At which pressure does the effective electron mass of BaO (NiAs type) come to 0.477 mₑ, give or take 0.004 mₑ? We answer this with GLLB-SC runs in GPAW. All geometries had been relaxed with HSE06 before this step. The available settings are limited to 0, 4, 8, 12 and 16 GPa, and the answer must be sought among these.

First run at 0 GPa: 0.561 mₑ. Since the first run already used an extreme setting and its value was too high, the search can only move one way. 4 GPa is next and gives 0.534 mₑ. Drawing a straight line through the last two points puts the target near 12.4 GPa. So next is 12 GPa: 0.494 mₑ. From a straight line through the two latest results, the target should be near 15.4 GPa. At 16 GPa, the closest option, the result is 0.478 mₑ. Close enough to 0.477 mₑ, so we're done.